Which of these 11 crystals that contain titanium has a maximum zone-centre phonon frequency without LO shift of 695.7 cm⁻¹, give or take 20.0 cm⁻¹? We work through them one by one with PBEsol runs in the unnamed code.

Below is the mean nearest-neighbour distance per candidate, as found in earlier calculations.

| candidate | structure | mean nearest-neighbour distance (Å) |
|---|---|---|
| ZrTi2Pb3O9 | Cmmm | 2.086 |
| Ti4W5 | P-3m1 | 2.626 |
| TiNi4Ge3 | Im-3m | 2.526 |
| ZrTiC2 | R-3m | 2.222 |
| TiS | NiAs type | 2.448 |
| TiMo3N4 | P-3m1 | 2.141 |
| BaCaTi2O6 | Amm2 | 2.018 |
| HfTiN | Pmn2_1 | 2.123 |
| Ti2InCu | I4/mmm | 2.790 |
| Ti3Ru2Mo | P4/mmm | 2.654 |
| Ti2Ni | I4/mcm | 2.506 |

Earlier work on crystals that contain titanium suggests a rule of thumb: where the mean nearest-neighbour distance is larger, the maximum zone-centre phonon frequency without LO shift is mostly lower. We follow it here.

Starting with TiS: 361.8 cm⁻¹.

That falls short. Trying a smaller mean nearest-neighbour distance with BaCaTi2O6 (2.018 Å) gives 757.0 cm⁻¹.

Drawing a straight line through the two latest points suggests a mean nearest-neighbour distance near 2.085 Å. So next is ZrTi2Pb3O9 (2.086 Å): 797.4 cm⁻¹.

That went the wrong way for ZrTi2Pb3O9. Mean nearest-neighbour distance clearly isn't the whole story, but the search goes on. Since the value exceeds the target, the next candidate is ZrTiC2, whose mean nearest-neighbour distance is larger at 2.222 Å. Its result is 686.3 cm⁻¹.

So this crystal is the one the search was after. Done after four runs.